### Effect of biaxial strain in the (0001) plane on the density of In3AsP2 (P3m1)

Sought here is the biaxial strain in the (0001) plane at which In3AsP2 (P3m1) attains a density of 4.955 g/cm³, within 0.004 g/cm³, as calculated with GFN1-xTB in tblite 0.8.0. Runs are restricted to -1.5, -1, -0.5 and 0 %, and no intermediate settings can be computed.

With the first setting, 0 %, the value is 4.929 g/cm³.

So far the value is too low. Since stretching a crystal usually lowers its density, the next setting lies on the side that corrects this, and −0.5 % gives 4.957 g/cm³.

This lies within the tolerance, and the search ends here.